### Target effective hole mass within crystals that contain magnesium

Target: an effective hole mass of 1.76 mₑ within 0.02 mₑ, among 8 crystals that contain magnesium. Each candidate is calculated in turn with rVV10 in the unnamed code.

Below are the minimum direct gaps of all candidates, as calculated earlier.

| candidate | minimum direct gap (eV) |
|---|---|
| MgSc2Se4 (R-3m) | 1.8 |
| MgO (rock salt) | 4.5 |
| MgSnS2 (P4/nmm) | 1.0 |
| MgCl2 (CdI2 type) | 5.1 |
| MgHfGe2O5 (P3m1) | 1.0 |
| MgSnO2 (P4mm) | 2.0 |
| MgGe2Br6 (P-3m1) | 2.2 |
| MgGeSn2O4 (Pm) | 2.0 |

Earlier results for crystals that contain magnesium show that a larger minimum direct gap mostly goes with a smaller effective hole mass. This guides the choice of candidates.

1. The first candidate, MgCl2, gives 1.14 mₑ.
2. Since the result falls short, the next pick has a smaller minimum direct gap: MgGe2Br6 at 2.2 eV, yielding 1.76 mₑ.

This crystal is the one looked for, and the search ends here.